A density of 5.14 g/cm³, within 0.10 g/cm³, was sought among 9 crystals of space group P4_122 by calculating one candidate at a time with PBE in VASP 6.6.1. For all candidates, the mean atomic mass is known in advance, as listed below.

```
candidate  mean atomic mass (u)
Ge                         72.6
Ta3Mo                     159.7
MgH2                        8.8
C                          12.0
SiO2                       20.0
Sn                        118.7
B                          10.8
Si                         28.1
P                          31.0
```

For crystals of space group P4_122, earlier results indicate that the density is mostly higher where the mean atomic mass is higher. This was taken into account when the candidates were chosen. The calculation for Sn, taken first, gave 5.48 g/cm³. Too high a result led to the choice of a crystal with a lower mean atomic mass, namely Ge (72.6 u), which yielded 5.11 g/cm³. The search was accordingly concluded, this crystal being the one that was looked for.